Among 10 crystals with the wurtzite structure, we look for one with a band gap of 1.6 eV, to within 0.2 eV. Candidates are calculated one after another with PBE0 in the unnamed plane-wave code.

For each candidate, the mean atomic mass is already available:

```
candidate  mean atomic mass (u)
SiGe                         50
CdS                          72
CuI                          95
ZnO                          41
MgTe                         76
InAs                         95
InN                          64
BeO                          13
MgS                          28
AlP                          29
```

For crystals with the wurtzite structure, earlier results indicate that the band gap is mostly smaller where the mean atomic mass is higher. The choice of candidates follows this trend.

1. The first candidate is MgS. Its band gap comes out at 5.2 eV.
2. The last result is too high, so the next candidate has a higher mean atomic mass: InN, with 64 u. It gives 1.3 eV.
3. Too low, so a lower mean atomic mass is chosen: SiGe, at 50 u. Result: 1.6 eV.

The tolerance is met, and the search ends with this crystal.